### Finding the biaxial strain in the (0001) plane that sets the in-plane stress of ScFeBi2O6 (R3)

For ScFeBi2O6 (R3), the biaxial strain in the (0001) plane is changed until the in-plane stress is -6.991 GPa, within 0.700 GPa. All runs are done with PET-OMat-S in UPET 0.3.1. Only the values -2.4, -1.2, +1.2 and +2.4 % can be sampled in the calculations.

At +1.2 %, the first run gives 3.171 GPa.

The value so far is too high. We know that more stretching needs more tensile stress. The next run therefore used -2.4 %. It gave -7.075 GPa.

The value is within the tolerance. No further runs are needed. The search took two runs.